Finding the biaxial strain in the (0001) plane at which Sb (R-3m) reaches a set strain normal to the plane

Sought is the biaxial strain in the (0001) plane that brings the strain normal to the plane of Sb (R-3m) to 2.63 %, to within 0.20 %, as calculated with vdW-DF-cx in SIESTA. The setting must be one of -2, -1, +1 and +2 %, as no other runs are possible.

Run one is made at +2 % and gives -2.03 %.

Next step: -1 %, chosen because the value is too low and a crystal that is stretched in a plane usually gets thinner across it. This run gives 1.23 %.

By a linear estimate from the last two runs, the target lies near -2.3 %. The closest setting available, -2 %, gives 2.55 %.

This is within the tolerance, so the search ends here.